Sought is the one among 10 crystals of space group Pm whose band gap equals 2.147 eV within 0.090 eV. Each candidate is calculated in turn with rev-vdW-DF2 using Quantum ESPRESSO 7.5.

For each candidate, earlier calculations provide the volume per atom:

| candidate | volume per atom (Å³) |
|---|---|
| Al3B5N8 | 10.728 |
| W2Se3S | 20.022 |
| Mo4Te7S | 24.653 |
| Mo2TeSe2S | 21.109 |
| BaPbC2S2N2Cl2 | 21.734 |
| Mo4Te3Se3S2 | 21.956 |
| Ge3SnAsS2Cl | 23.587 |
| Ge2Sn2Te3Se | 29.088 |
| Re3WTe7S | 24.732 |
| HfSnTe2Se2 | 29.307 |

In earlier results for crystals of space group Pm, those with a larger volume per atom were mostly the ones with a smaller band gap. This is used to pick the next candidate.

1. A first calculation, for Ge2Sn2Te3Se, yields a band gap of 0.178 eV.
2. Too low. Moving to a smaller volume per atom, the next choice is W2Se3S (20.022 Å³), which yields 0.957 eV.
3. The next candidate, Al3B5N8, has a smaller volume per atom (10.728 Å³), as the last result was too low. It gives 2.171 eV.

The target of 2.147 eV is met within the tolerance by this crystal, and no further candidates are needed.